We search for the biaxial strain in its plane that brings the electron affinity of GeSnSe4 (single layer) to 5.57 eV, with a tolerance of 0.01 eV. Each run uses PBEsol in GPAW. Only the settings -2.4, -1.2, 0, +1.2 and +2.4 % are available for runs.

Starting at 0 % gives 5.51 eV. The result falls short of the target. A second run at +1.2 % is needed to see the trend, and it yields 5.57 eV. This meets the target of 5.57 eV within the tolerance, and the search stops.